Question: at which strain along [001] under uniaxial stress does the mean nearest-neighbour distance of ZrTi7N4 (Amm2) reach 2.072 Å, within 0.001 Å? The answer is obtained from r2SCAN calculations in the unnamed code. Calculations are available only at -3, -2, -1 and 0 %.

The search begins at -1 % with a result of 2.066 Å. The result is too low. The next setting, 0 %, was taken on the side indicated by the fact that stretching a crystal usually moves its atoms apart. It gave 2.072 Å. This is within the tolerance of the target, and the search ends.